### Finding the strain along [010] under uniaxial stress that gives SnBi (Cmce) a chosen volume per atom

We want the strain along [010] under uniaxial stress that brings the volume per atom of SnBi (Cmce) to 30.238 Å³, to within 0.009 Å³. Calculations with PBE in VASP are used to find it. Calculations are available only at the following settings: -2.25, -1.5, -0.75 and 0 %.

Our first setting is -2.25 %. The result is 30.055 Å³. The current value is too low. Since stretching a crystal usually gives it more volume, the next setting has to lie on the side that corrects this, which is -1.5 %. It gives 30.113 Å³.

Drawing a straight line through the last two results, we expect the target near +0.12 %. We run the closest available setting, 0 %, and get 30.238 Å³. That is close enough to 30.238 Å³ to fall within the tolerance, and the search stops after three runs.